### Finding the pressure that gives HfTiO4 (I-4m2) a wanted mean nearest-neighbour distance

For HfTiO4 (I-4m2), we look for the pressure that brings the mean nearest-neighbour distance to 1.980 Å, within 0.002 Å. Each setting is calculated with PBE, using VASP 6.6.1. The calculations are limited to 0, 5, 10 and 15 GPa, and no other settings are possible.

Run 1 is at 10 GPa. It gives 1.966 Å.

Current value: too low. Because pressure usually brings the atoms closer together, the search moves toward 5 GPa. Result: 1.981 Å.

With this, the target 1.980 Å is met within the tolerance. The search is complete.

An interpolation of the runs gives about 5.33 GPa for exactly 1.980 Å.